### Finding the biaxial strain in the (0001) plane that gives ScIn3O6 (R3) its wanted density

At which biaxial strain in the (0001) plane does the density of ScIn3O6 (R3) reach 6.23 g/cm³, within 0.01 g/cm³? Calculations with PBE in SIESTA 5.4.2 answer this. The available runs use -2.25, -1.5, -0.75 and 0 %, and nothing lies in between.

A first run at 0 % returns 6.14 g/cm³.

At this point the value is too low. The next run uses -1.5 %, because stretching a crystal usually lowers its density, and it gives 6.23 g/cm³.

This lies within the tolerance, so the search stops after two runs.